The question addressed here is which of 11 films that contain titanium has an ionisation energy of 5.14 eV, within 0.20 eV. The ionisation energy is calculated with LDA in GPAW, one candidate at a time. The crystal structures used here had previously been relaxed with PBEsol.

The following table lists the band gap of the candidates, taken from earlier calculations.

```json
[
  {"candidate": "TiGeO4(010)", "crystal structure": "Cmmm", "film": "12.9 Å", "band gap (eV)": 1.3},
  {"candidate": "Li2TiF6(001)", "crystal structure": "P4_2/mnm", "film": "17.8 Å", "band gap (eV)": 4.6},
  {"candidate": "TiGe2O6(001)", "crystal structure": "C2", "film": "11.6 Å", "band gap (eV)": 3.5},
  {"candidate": "BaTiAg2Se4(001)", "crystal structure": "I222", "film": "12.6 Å", "band gap (eV)": 0.7},
  {"candidate": "Hf3Ti2O10(100)", "crystal structure": "–", "film": "9 Å, Ti at the surface", "band gap (eV)": 1.4},
  {"candidate": "TiSiC2(11-20)", "crystal structure": "P3m1", "film": "9.7 Å", "band gap (eV)": 0.9},
  {"candidate": "TiSnS4(110)", "crystal structure": "Imma", "film": "5.0 Å", "band gap (eV)": 0.7},
  {"candidate": "ZrTiPb2O6(010)", "crystal structure": "Amm2", "film": "4.0 Å", "band gap (eV)": 1.1},
  {"candidate": "TiO2(001)", "crystal structure": "–", "film": "7 Å, Ti at the surface", "band gap (eV)": 1.5},
  {"candidate": "Ti3Ta2O10(001)", "crystal structure": "–", "film": "7 Å, Ta at the surface", "band gap (eV)": 0.2},
  {"candidate": "HfTiO4(100)", "crystal structure": "C2/m", "film": "15.1 Å", "band gap (eV)": 2.0}
]
```

Among films that contain titanium, a larger band gap has mostly gone with a higher ionisation energy in earlier results, and the search makes use of this.

The first crystal calculated is TiSiC2(11-20), with the result 4.54 eV. Since the value is too low, a candidate with a larger band gap follows, namely TiO2(001) with 1.5 eV. The calculation gives 6.01 eV. A straight line through the last two results puts the target at a band gap of about 1.1 eV. ZrTiPb2O6(010) comes nearest among those left, at 1.1 eV. It gives 5.18 eV. Having reached the target after three runs, the search ends with this crystal.